This part of the report searches 12 crystals of three elements for one with a minimum direct gap of 2.395 eV, within 0.100 eV, and the minimum direct gap of each candidate is calculated in turn with RPBE+D3 in VASP. The geometries were not relaxed as part of these calculations, but had been relaxed beforehand with PBE.

The table below lists the known mean atomic mass of all the candidates.

```
candidate  structure  mean atomic mass (u)
BaCd2P2        P-3m1                  84.8
InAuS3          C2/c                  81.6
BaCd2As2       P-3m1                 102.4
BeAu4O6         R-3m                  81.2
Mg2ZnO3         Immm                  27.0
LiGaO2        P4/mmm                  27.2
KAgBr2        P4/mmm                  76.7
Al3AsP2         P3m1                  36.3
Li3PSe4        I-42m                  46.0
KInTe2        I4/mcm                 102.3
Mg2CdO3         Immm                  34.8
Si2GeN4       P2_1/m                  26.4
```

For crystals of three elements, earlier results indicate that a higher mean atomic mass usually goes together with a smaller minimum direct gap. This helped in deciding which candidate to try.

The first candidate is Mg2ZnO3, whose minimum direct gap comes out as 3.386 eV. The result is too high, which points to a higher mean atomic mass. The next candidate is therefore Li3PSe4, with a mean atomic mass of 46.0 u, and it gives 1.966 eV. According to a straight line through the last two results, a mean atomic mass of about 40.3 u should meet the target. The closest of the remaining crystals is Al3AsP2, with 36.3 u, which gives 2.406 eV. That is within the tolerance, which identifies this crystal as the one being searched for.